# Finding the pressure that gives GeSb2Te3Se (Imm2) a chosen density

Problem: find the pressure for which the calculated density of GeSb2Te3Se (Imm2) lies within 0.030 g/cm³ of 6.022 g/cm³. Method: r2SCAN, in GPAW 26.7.0. Only the following settings are available for runs: 0, 1, 2 and 3 GPa.

The first run, at 0 GPa, gives 5.836 g/cm³. Here pressure raises the density. With the value so far too low, that places the next run at 2 GPa, and the result there is 6.189 g/cm³. If the value changes linearly, the target lies at about 1.1 GPa. So we take 1 GPa, the nearest setting, and find 6.025 g/cm³. That is within the tolerance, and the search is complete.

Here is the full list of runs from this exercise, kept in the order of calculation.

| pressure (GPa) | density (g/cm³) |
|---|---|
| 0 | 5.836 |
| 2 | 6.189 |
| 1 | 6.025 |